I go through 8 films with (110) faces one by one, calculating the maximum atomic spin moment with PBEsol in GPAW 26.7.0, until one is within 0.080 μB of 1.692 μB.

Table of mean nearest-neighbour distance for the candidates, taken from earlier calculations:

\begin{tabular}{lrrr}
\hline
candidate & crystal structure & film & mean nearest-neighbour distance (Å) \\
\hline
FeNi2Pt(110) & Pmmm & 4.2 Å & 2.4459 \\
TiVFe2(110) & P4/mmm & 6.1 Å & 2.4106 \\
MnNi2Sb(110) & Heusler & 6.3 Å & 2.5199 \\
FeCoPd(110) & I4mm & 5.8 Å & 2.4206 \\
TiFeSb(110) & half-Heusler & 10.4 Å & 2.4436 \\
FeCo2Ge(110) & Heusler & 8.0 Å & 2.4002 \\
MnAl(110) & P4/mmm & 11.6 Å & 2.5648 \\
Co2NiGe(110) & Heusler & 5.9 Å & 2.3865 \\
\hline
\end{tabular}

In earlier results for films with (110) faces, mean nearest-neighbour distances and maximum atomic spin moments mostly rise together, a larger mean nearest-neighbour distance with a larger maximum atomic spin moment. That guides which candidate I try. Run 1 is FeNi2Pt(110), giving 2.970 μB. Too high. I switch to a smaller mean nearest-neighbour distance, choosing Co2NiGe(110) at 2.3865 Å: 1.049 μB. Linear estimate: a mean nearest-neighbour distance of about 2.4064 Å. Among the remaining crystals TiVFe2(110) comes closest at 2.4106 Å. It gives 0.209 μB. For TiVFe2(110) the value went the wrong way despite its mean nearest-neighbour distance, so the rule of thumb does not hold every time. The search continues. Since the value is too low, I pick TiFeSb(110), whose mean nearest-neighbour distance is larger at 2.4436 Å. Result: 1.636 μB. This crystal meets the target of 1.692 μB, and the search is over.